Candidates: 12 films that contain tellurium. Wanted: a work function of 4.735 eV, tolerance 0.040 eV. The work function is computed candidate by candidate with PBEsol in GPAW.

Earlier calculations give the mean nearest-neighbour distance for every candidate. These values are listed here.

| candidate | crystal structure | film | mean nearest-neighbour distance (Å) |
|---|---|---|---|
| InTe(110) | rock salt | 17.4 Å | 3.014 |
| Rh3Te4(001) | C2/m | 17.8 Å | 2.592 |
| Al2GaInTe3Se(010) | Immm | 11.7 Å | 2.797 |
| ScTe(10-10) | NiAs type | 7.0 Å | 2.852 |
| Ni3Te2S(10-10) | – | 10 Å, S at the surface | 2.508 |
| Sn2TeS(11-20) | R-3m | 6.4 Å | 2.829 |
| Tl2SnPbTe4(100) | C2/m | 22.2 Å | 3.080 |
| Pt2Te3Se(010) | Cm | 8.0 Å | 2.545 |
| Fe2TeSe(100) | Pmmn | 7.8 Å | 2.391 |
| PtTeSe(11-20) | P3m1 | 7.8 Å | 2.511 |
| Cu2GeTe3(100) | Imm2 | 6.4 Å | 2.512 |
| PdTe(10-10) | NiAs type | 7.2 Å | 2.706 |

Known trend for films that contain tellurium: as mean nearest-neighbour distance rises, work function mostly falls. The choice of candidates follows this.

Candidate 1 is Pt2Te3Se(010). The calculated work function is 4.933 eV. Too high. So the next pick has a larger mean nearest-neighbour distance. Rh3Te4(001), with 2.592 Å, gives 4.757 eV. This crystal fits. The search is complete after two runs.